Out of 13 crystals of four elements, we want the one with a density of 4.182 g/cm³ within 0.090 g/cm³. The density comes from PET-MAD-S 1.6+D3(BJ) calculations in UPET, done candidate by candidate. The candidates and their known mean atomic mass are listed in the table below.

```
candidate    structure  mean atomic mass (u)
ScAuSeS           P3m1                  88.2
YScGaN3           Pmmm                  40.9
Ca2MgCdF8         Pmm2                  30.7
SnH9C3Cl        P2_1/m                  14.2
Mo4TeSe4S3          Cm                  77.0
CaZnIN             R3m                  61.6
Al4GaInAs6        C222                  61.8
LiMoBiO6          Imma                  45.3
Na2MoSnO6          R-3                  35.7
Y6ScAlN8          C2/m                  44.8
W3MoTe4Se4        Pmm2                 122.8
BiSb3Te3Se3         Pm                 119.4
SbAsTeSe2          R3m                  96.4
```

To pick candidates we lean on earlier results for crystals of four elements: those with a higher mean atomic mass mostly have a higher density.

We start with SnH9C3Cl, which gives 2.004 g/cm³.

Too low. The next candidate is Al4GaInAs6, with a higher mean atomic mass of 61.8 u, and it gives 4.391 g/cm³.

A straight line through the last two results puts the target at a mean atomic mass of about 57.6 u. Of the candidates left, CaZnIN comes nearest (61.6 u), and it gives 5.367 g/cm³.

This goes against our rule of thumb: CaZnIN took us away from the target. So the mean atomic mass is only a rough guide, and the search goes on. To bring the value down we choose a lower mean atomic mass: Ca2MgCdF8 has 30.7 u and gives 4.139 g/cm³.

That is within the tolerance, so this is the crystal we were looking for.